The aim of this search is to find the share of Mg replaced by Zn at which the longitudinal speed of sound of MgO (rock salt) reaches 6.670 km/s, within 0.200 km/s. Each setting is checked by a calculation with PET-OMat-S in UPET 0.3.1. Runs are possible only at the following settings: 0, 25, 50, 75 and 100 %.

A first calculation at 50 % yields 7.264 km/s. Because the result is too high and one run cannot tell which way to go, 25 % is tried as a second setting, giving 8.187 km/s. A straight line through the last two runs reaches the target at about 66 %. The nearest available setting is 75 %, which gives 6.561 km/s. The result is within the tolerance, so the workflow accepts it and stops the search.

Taken together, the runs described in this section are summarised below in the order in which they were made.

| share replaced (%) | longitudinal speed of sound (km/s) |
|---|---|
| 50 | 7.264 |
| 25 | 8.187 |
| 75 | 6.561 |